Using CP2K with LDA, we search for the biaxial strain in the (0001) plane that brings the density of PbSbAsO6 (P-31c) to 6.78 g/cm³ within 0.01 g/cm³. Calculations are available only at -2.4, -1.2, 0, +1.2 and +2.4 %.

The first run, at 0 %, gives 6.92 g/cm³.

With the value too high, the next step follows from physics: stretching a crystal usually lowers its density. Hence +2.4 %, giving 6.78 g/cm³.

This is within tolerance of the target, and no further runs are needed.